This entry records a search among 9 crystals of space group C2/m for a Young's modulus of 70.28 GPa, within 10.00 GPa. I run PET-OMat-S in UPET for one candidate at a time. I list the volume per atom of each candidate here, as known from earlier calculations.

```
candidate,volume per atom (Å³)
Ti5MoC6,10.2
Ti3NbMn4,13.6
Ti2W5,16.2
TaNbW2,17.1
MnCoSb6,24.7
Pt6WMo2,15.4
Ti3Ta2NbC6,10.8
Ta2O5,18.6
CsKCr4As4,21.2
```

The choice is guided by earlier results for crystals of space group C2/m, where a larger volume per atom has mostly come with a lower Young's modulus.

The first candidate is Ti2W5, and its Young's modulus comes out as 205.69 GPa. That is too high, so I take a crystal with a larger volume per atom: CsKCr4As4, with 21.2 Å³. It gives 63.66 GPa. That matches the target of 70.28 GPa, so the search ends here after two runs.